The target is a lattice parameter b of 4.200 Å for In8SbAsP6 (Cm), within 0.020 Å. The setting to vary is the share of In replaced by Ga. Each run uses AM05 in SIESTA. We can run the calculation at 0, 25, 62.5, 75 and 100 % only.

The calculation at 75 % comes first. It gives 4.034 Å. Too low. One point cannot show the direction. We try 62.5 % and get 4.071 Å. Draw a straight line through the last two results. It meets the target near 19 %. So the next run is at 25 %, which gives 4.191 Å. This is within the tolerance. The search ends.